### Finding the thickness of a film with (10-10) faces that gives a target band gap for AlAs (wurtzite)

Target: band gap of AlAs (wurtzite) equal to 2.17 eV within 0.03 eV, varying thickness of a film with (10-10) faces. Method HSE06@PBE, code GPAW 26.7.0. The structures had been relaxed with PBE beforehand. Only 3.5, 7, 10.5 and 14 Å can be run, and nothing in between.

The initial calculation at 3.5 Å gives 3.11 eV. Too high at the extreme setting means the remaining settings are all on one side. The next run uses 7 Å and returns 2.34 eV. Right direction, too short. Going further, to 14 Å, gives 2.17 eV. The target was 2.17 eV, and this result is within the tolerance, which ends the search.

Below is the complete record of runs, in chronological order.

```
thickness (Å)  band gap (eV)
3.5                     3.11
7                       2.34
14                      2.17
```